It was to be determined at which share of Ge replaced by Sn the formation energy of Si11Ge3C2 (Cm) comes to 0.204 eV/atom within 0.004 eV/atom. Calculations were performed with MACE at the MACE-MPA-0 level. The accessible settings are restricted to 0, 33.3, 66.7 and 100 %, and no runs are possible at any other value.

A first calculation was made at 33.3 %, yielding 0.245 eV/atom. The first value lies above the target. To establish which way to proceed, a second run was carried out at 100 %. The result was 0.287 eV/atom. Since the change moved the result away from the target, the setting was taken to the other side, to 0 %. It yielded 0.202 eV/atom. The target of 0.204 eV/atom is thus met within the tolerance, and the search is ended after three runs.